# Selecting a crystal from crystals that contain lithium by its band gap

Here 12 crystals that contain lithium are screened for a band gap of 4.5 eV, within 0.2 eV. The band gap of each candidate is computed separately with PBE0@PBE in GPAW 26.7.0. Each crystal structure had first been relaxed using PBEsol. Each candidate's mean atomic mass is already available. The values are given below.

| candidate | structure | mean atomic mass (u) |
|---|---|---|
| CaLiAlF6 | P312 | 20.89 |
| LiNbO3 | C2/c | 29.57 |
| LiAlO2 | P4_12_12 | 16.48 |
| LiGaSiO4 | C2/m | 24.11 |
| LiBiTeSe | Pmn2_1 | 105.62 |
| LiGaS2 | P3m1 | 35.20 |
| CaLi2SiO4 | P3_121 | 18.25 |
| LiNbO3 | R-3 | 29.57 |
| SrLi4Se2Cl2 | P4/mmm | 38.25 |
| NaLi3H4 | Pm-3m | 5.98 |
| Li7TaO6 | R3 | 23.25 |
| Li4GeO4 | Cmcm | 18.27 |

Within crystals that contain lithium, earlier results show a trend. Those whose mean atomic mass is higher mostly have a band gap that is smaller. This trend guides which candidate is taken next.

The search starts with Li7TaO6, which gives 7.1 eV. The result is above the target. The next candidate, SrLi4Se2Cl2, has a higher mean atomic mass of 38.25 u and gives 4.8 eV. Since the result is too high, LiBiTeSe is chosen next for its higher mean atomic mass of 105.62 u. It yields 1.8 eV. The three runs did not yield a crystal that meets the target of 4.5 eV. On the basis of the results and the search rule, such a crystal would have a mean atomic mass between 38.25 u and 105.62 u. There is no remaining candidate in that range. The closest value obtained was 4.8 eV, for SrLi4Se2Cl2.